Calculations with PET-OMAD-S in UPET are used to find out at which share of Mg replaced by Zn the density of MgWN2 (P6_3/mmc) equals 11.332 g/cm³, to within 0.080 g/cm³. No run can be made at settings other than 0, 25, 50, 75 and 100 %.

At 50 %, the first calculation gives 10.956 g/cm³. This is below the target, and a single run does not show which way to move, so a second run is made at 75 %. It gives 11.355 g/cm³. With this result inside the tolerance, the workflow stops, having used two runs in total.